## Determination of the thickness of a film with (11-20) faces that gives AgHF2 (R-3m) a prescribed band gap

The question considered here is at which thickness of a film with (11-20) faces the band gap of AgHF2 (R-3m) reaches 1.93 eV, to within 0.04 eV. It is answered by calculations with revTPSS in VASP. The crystal structures had previously been relaxed with r2SCAN, and these calculations were made on the relaxed structures. The available settings are restricted to 3.7, 5.5, 7.4 and 9.2 Å, and no intermediate values can be computed.

A first calculation at 3.7 Å yields 2.65 eV. The search began at a setting at the edge of the range, where the value proved too high. This leaves settings on a single side, of which 7.4 Å comes next. Its result is 2.02 eV. The previous step was in the correct direction but insufficient. Continuing to 9.2 Å gives 1.92 eV. The deviation from the target is within the tolerance, and the search ends here.